**A target volume per atom among crystals with the rock-salt structure**

The task is to find, among 11 crystals with the rock-salt structure, a crystal whose volume per atom is 20.4 Å³ to within 0.8 Å³. I run SevenNet-l3i5 calculations in SevenNet for one candidate after another.

For every candidate I already know the mean atomic mass, as the following table shows.

```
candidate  mean atomic mass (u)
ZnO                       40.69
LiF                       12.97
NaI                       74.95
NiO                       37.35
HfB                       94.65
NdO                       80.12
CuTe                      95.57
ErS                       99.66
InSb                     118.29
GdAs                     116.09
SnS                       75.38
```

Earlier results for crystals with the rock-salt structure show that those with a higher mean atomic mass mostly have a larger volume per atom. I use this to guide my choice.

First I calculate NiO, which gives 9.4 Å³. The result lies below the target. Next I take NdO, with a higher mean atomic mass of 80.12 u, and obtain 16.1 Å³. A straight line through the last two results puts the target at a mean atomic mass of about 107.57 u. Of the crystals left, ErS comes nearest, with 99.66 u, and it gives 20.4 Å³. This is the crystal I was looking for, so the search ends here.